Strain along [1-100] under uniaxial stress needed for a chosen volume per atom in Al2InAs2P (P3m1)

I look for the strain along [1-100] under uniaxial stress that gives Al2InAs2P (P3m1) a volume per atom of 23.69 Å³, within 0.01 Å³. Method: PBEsol, run in VASP 6.6.1. Runs are possible at -2.25, -1.5, -0.75 and 0 % only.

At -2.25 % the result is 23.45 Å³. The value so far is too low. Since stretching a crystal usually gives it more volume, I moved to -1.5 %, which gave 23.53 Å³.

Drawing a straight line through the last two results, I expect the target at about 0.00 %. At 0 %, the nearest setting, the result is 23.69 Å³. That meets the target of 23.69 Å³, and I end the search.